We ask at which pressure the lattice parameter c of W2MoS9 (Cmmm) reaches 4.631 Å, within 0.002 Å, and answer this with GFN1-xTB calculations in tblite. Runs are available at 0, 0.5, 1 and 2 GPa and at no other settings.

Beginning at 0 GPa, we find 4.661 Å. The value so far is too high. Since pressure usually shortens the lattice parameters, the next run moved to 0.5 GPa, which gave 4.653 Å. A straight line through the last two runs reaches the target at about 1.87 GPa. The nearest available setting is 2 GPa, which gives 4.630 Å. That result lies within the tolerance, and no further runs were needed. The search took three runs in total.

The runs are gathered below, in the same order in which they were performed.

\begin{tabular}{lr}
\hline
pressure (GPa) & c (Å) \\
\hline
0 & 4.661 \\
0.5 & 4.653 \\
2 & 4.630 \\
\hline
\end{tabular}